# Searching crystals that contain iron for a wanted volume per atom

We have 11 crystals that contain iron. We want one with a volume per atom of 13.1 Å³, give or take 0.1 Å³. Each candidate is calculated in turn with PBE in Quantum ESPRESSO 7.5.

For each candidate, the mean atomic mass is already known:

```
candidate,structure,mean atomic mass (u)
FeO,P4_2/mmc,35.9
Fe6PtSi,P4/mmm,69.8
FeS2,Pa-3,40.0
CrFeCoMo3B4,Pm,49.8
MnFeCo2,P2/m,57.2
CrFe3O6,R3,31.6
NbFe2,P6_3/mmc,68.2
Fe2Ni2N,P4/mmm,48.6
FeNi,P4/mmm,57.3
LaFe4Sb12,Im-3,107.3
AlFe3B,Pm-3m,41.1
```

Among crystals that contain iron, a higher mean atomic mass mostly goes with a larger volume per atom. Earlier results show this. It guides which candidate to try next.

1. We calculate FeO first. Its volume per atom is 10.2 Å³.
2. The result is too low. CrFeCoMo3B4 has a higher mean atomic mass, namely 49.8 u. It comes out at 10.0 Å³.
3. CrFeCoMo3B4 did not behave as the rule of thumb predicts. Its result is further from the target. The mean atomic mass is only part of the picture. We are below the target. We pick a crystal with a higher mean atomic mass. That is NbFe2, with 68.2 u, and it gives 13.1 Å³.

That crystal meets the target of 13.1 Å³. The search ends after three runs.